The aim is to identify which of 10 crystals of space group I2_12_12_1 has a shear modulus of 33.9 GPa, to within 1.0 GPa. The shear modulus is calculated with PET-OMat-S in UPET, one candidate at a time. Values of the volume per atom, obtained in earlier calculations, are available for all candidates and are given below.

| candidate | volume per atom (Å³) |
|---|---|
| Sr2Au3PdGe4 | 21.7 |
| SiSn | 27.6 |
| AlAgTeS | 26.3 |
| MgSiSbAs | 27.3 |
| AlGaBiAs | 28.2 |
| MgSnSbP | 30.2 |
| AlGaAsN | 16.3 |
| GaBSbP | 19.3 |
| SiGeSn2 | 28.7 |
| ZnSnTeC | 22.4 |

The choice of candidates draws on earlier results for crystals of space group I2_12_12_1, which indicate that a larger volume per atom mostly goes together with a lower shear modulus.

The calculation for AlGaBiAs, taken first, gives 28.6 GPa.

This value is too low, so a crystal with a smaller volume per atom is considered next: MgSiSbAs, whose volume per atom is 27.3 Å³. It gives 22.4 GPa.

The result for MgSiSbAs moved away from the target, contrary to the rule of thumb, which shows that the volume per atom is not the only factor. To raise the result, a candidate with a smaller volume per atom is selected, namely ZnSnTeC (22.4 Å³). It yields 34.4 GPa.

The deviation from the target lies within the tolerance. This crystal is accordingly the one sought, found after three runs.